At which share of In replaced by Al does the lattice parameter a of InCuO2 (R-3m) reach 3.0720 Å, within 0.0300 Å? PBEsol calculations in the unnamed plane-wave code answer this. The set of possible settings consists of 0, 33.3, 66.7 and 100 % and nothing in between.

A first run at 100 % returns 2.8497 Å.

The first run uses the extreme setting and gives a value that is too low. Only settings on one side remain, so the search moves to 66.7 %, which gives 3.0002 Å.

The last step went the right way but not far enough, so we go on to 0 %. It gives 3.3088 Å.

Between 0 % and 66.7 % the value crosses the target, so we pick 33.3 %. The result is 3.1584 Å.

We find no setting that satisfies the tolerance. The target 3.0720 Å falls between the results of the adjacent settings 33.3 % and 66.7 %. The nearer one is 66.7 %, at 3.0002 Å, and a straight line through both results crosses the target at about 52 %.